### Biaxial strain in the (0001) plane as a control on the density of Mo2Se3S (P3m1)

Using r2SCAN+D3(BJ) in VASP, we look for the biaxial strain in the (0001) plane that brings the density of Mo2Se3S (P3m1) to 6.255 g/cm³, allowing a tolerance of 0.020 g/cm³. It should be kept in mind that the calculations were restricted to -1, 0, +1 and +2 %.

At 0 %, the initial run returns 6.452 g/cm³. The current value is too high, and the physics offers a clear guide here: stretching a crystal usually lowers its density. Following this, the search turns to +1 %, where the value is 6.352 g/cm³. From a linear estimate based on the last two runs, the target should lie near +2.0 %. A run at the nearest available setting, +2 %, gives 6.254 g/cm³. With the result now inside the tolerance, the search ends. It required three runs in all.